**Finding the strain along [100] under uniaxial stress that gives Mg3ZnSe2S2 (I4/mmm) the band gap we want**

Our goal here is a band gap of 0.63 eV for Mg3ZnSe2S2 (I4/mmm), within 0.01 eV. We vary the strain along [100] under uniaxial stress and calculate each setting with r2SCAN in VASP 6.6.1. Before these calculations, we relax the crystal structures with a different method, PBE. The settings we can actually compute are 0, +0.75, +1.5 and +2.25 %, and that is the full list.

The first run, at +1.5 %, gives 0.71 eV. We're above the target, but with a single run we can't tell which direction helps. So we run at +2.25 % and get 0.74 eV. If we draw a straight line through the last two points, it reaches the target near -0.50 %. We run the closest available setting, 0 %, and get 0.63 eV. The run at 0 % gives 0.63 eV, and that meets the target.